We want to find the thickness of a film with (001) faces at which BaI2 (Pnma) has a band gap of 3.52 eV, within 0.03 eV. The runs are done with PBE, using GPAW 26.7.0. We should keep in mind that runs can only be made at the following settings: 5.4, 10.8, 16.3 and 21.7 Å.

At 16.3 Å, the starting point, the result is 3.63 eV.

The value is above the target. With a single point the direction is not yet known, so a second run follows at 10.8 Å. It gives 4.08 eV.

The last step went the wrong way, so we try 21.7 Å, on the other side. This gives 3.51 eV.

With this the target of 3.52 eV is reached within the tolerance, and the search ends after three runs.